Aim of these runs: find the thickness of a film with (001) faces at which the density of states near the Fermi level of IrW (Pmma) comes to 0.738 states/eV per atom within 0.010 states/eV per atom. Method: LDA, program: SIESTA 5.4.2. The geometries come from an earlier relaxation with r2SCAN. I can only run the calculations at 4.8, 9.6, 14.4 and 19.2 Å.

I start at 9.6 Å, which gives 0.871 states/eV per atom. Too high, and the direction is unknown after one run. Second run at 4.8 Å: 0.967 states/eV per atom.

That went the wrong way, so I try 19.2 Å, on the other side. It gives 0.737 states/eV per atom. The result matches the target of 0.738 states/eV per atom closely enough, so I end the search.